Question: at which biaxial strain in the (111) plane does the density of AlCuRu (half-Heusler) reach 6.928 g/cm³, within 0.009 g/cm³? Calculations with PBE in Quantum ESPRESSO are used to answer it. For this search, runs are limited to -3, -1.5, 0, +1.5 and +3 %.

The search starts at 0 %, which gives 6.960 g/cm³.

With the result too high, the search turns to the side indicated by physics: stretching a crystal usually lowers its density. Accordingly, +1.5 % is run next and returns 6.924 g/cm³.

This meets the target of 6.928 g/cm³ within the tolerance, and the search is complete after two runs.

By interpolation, the value would equal 6.928 g/cm³ exactly at about +1.33 %.